# Finding the right maximum zone-centre phonon frequency without LO shift among crystals that contain aluminium

To find which of 12 crystals that contain aluminium has a maximum zone-centre phonon frequency without LO shift of 942.2 cm⁻¹ within 30.0 cm⁻¹, we run SevenNet-l3i5 calculations in SevenNet, one candidate at a time. Earlier calculations give the mean nearest-neighbour distance of each candidate, as listed below.

| candidate | structure | mean nearest-neighbour distance (Å) |
|---|---|---|
| Sr3NbAlO7 | I4mm | 2.095 |
| BaAl2Ga2 | C2/m | 2.842 |
| AlGa4SbAs4 | I-4m2 | 2.513 |
| Mn3AlC | Pm-3m | 2.062 |
| Al7Pd3 | Im-3m | 2.586 |
| Al3NiPtRh | P4mm | 2.561 |
| Cs2LiAlH6 | Fm-3m | 2.117 |
| Ti3AlN | Pm-3m | 2.236 |
| Al4CdCuO8 | F-43m | 1.954 |
| Al4CoNiPt2 | Pm | 2.446 |
| Al2SnO5 | Pnma | 1.821 |
| Al2Cu5Ag | Amm2 | 2.597 |

The choice is guided by earlier results for crystals that contain aluminium: those whose mean nearest-neighbour distance is larger mostly have a maximum zone-centre phonon frequency without LO shift that is lower. We begin with Al4CdCuO8, whose maximum zone-centre phonon frequency without LO shift comes out as 783.6 cm⁻¹. The value falls short, so we move to Al2SnO5, with a smaller mean nearest-neighbour distance of 1.821 Å, and obtain 951.0 cm⁻¹. That makes it the crystal the search was after, and it ends after two runs.